The question addressed here is at which pressure the change in volume per atom of WSi2 (I4/mmm) equals -1.7 % to within 0.2 %. Calculations with PBEsol in VASP are used to answer it. The available runs are restricted to the settings 4, 8, 12 and 16 GPa.

The initial run is made at 16 GPa and gives -5.9 %.

Because the initial run was made at the extreme setting and its value was too low, the search could continue in one direction only. At 8 GPa the value is -3.2 %.

A straight line through the last two runs reaches the target at about 3.6 GPa. The nearest available setting is 4 GPa, which gives -1.6 %.

At 4 GPa the result is -1.6 %, which meets the target of -1.7 %. The search took three runs.